Task: find which of 8 crystals of space group P3m1 has a band gap of 0.706 eV, within 0.080 eV. The band gap is calculated for one candidate at a time with LDA in SIESTA 5.4.2. Relaxation of the structures had been done separately with HSE06.

The known mean atomic mass of each candidate is listed below.

| candidate | mean atomic mass (u) |
|---|---|
| CdS | 72.2 |
| AgGaS2 | 60.4 |
| ZnS | 48.7 |
| MgSnPbSe3 | 97.9 |
| ScInN2 | 46.9 |
| RbGaSbH | 69.5 |
| AlGa2N3 | 34.7 |
| MgS | 28.2 |

Among crystals of space group P3m1, a higher mean atomic mass has mostly gone with a smaller band gap in earlier results, and the search uses this to choose the next candidate.

The first candidate is RbGaSbH. Its band gap comes out as 0.537 eV. Since the result is below target, AgGaS2 is chosen for its lower mean atomic mass of 60.4 u. It gives 0.745 eV. The search ends here with this crystal. Total: two runs.